At what pressure does the lattice parameter a of Ti8CN3 (C222) reach 5.7205 Å, to within 0.0040 Å? Calculations with LDA in VASP 6.6.1 answer the question. Only certain settings are open to the calculations here, namely 0, 4, 8 and 12 GPa.

Starting at 0 GPa, we obtain 5.8033 Å. So far the value is too high. Since pressure usually shortens the lattice parameters, the next setting to try is 4 GPa, which gives 5.7731 Å. The linear estimate from the two latest runs is about 11.0 GPa. Running at 12 GPa, the nearest possible setting, gives 5.7199 Å. The run at 12 GPa, with 5.7199 Å, meets the target, so we can stop after three runs.